This section searches 11 crystals of space group P-4m2 for a Debye temperature of 178 K, with a tolerance of 20 K. We compute the Debye temperature of one candidate after another with PET-OMat-S in UPET.

Previous calculations provide the volume per atom of all candidates, and the following table summarizes them.

```
candidate   volume per atom (Å³)
NbSiC2                     12.49
ScIn5N6                    15.85
ScAlN2                     12.58
MgMnTe2                    33.20
MgHgS2                     24.91
Mn4GaCo2Si                 11.51
TaW7                       16.66
Si4GeC3                    12.57
Al3CuAs2S2                 21.01
AlInP2                     23.43
In6Sb5As                   35.32
```

The choice of the next candidate follows a trend seen in earlier results for crystals of space group P-4m2: a larger volume per atom mostly comes with a lower Debye temperature. For TaW7, our first candidate, the calculation yields 330 K. The value lies above the target. We therefore choose MgHgS2, with a larger volume per atom of 24.91 Å³, and obtain 219 K. Too high a value calls for a larger volume per atom. With 33.20 Å³, MgMnTe2 fits, and its calculation yields 171 K. With this crystal the search reaches its goal. It takes three runs in all.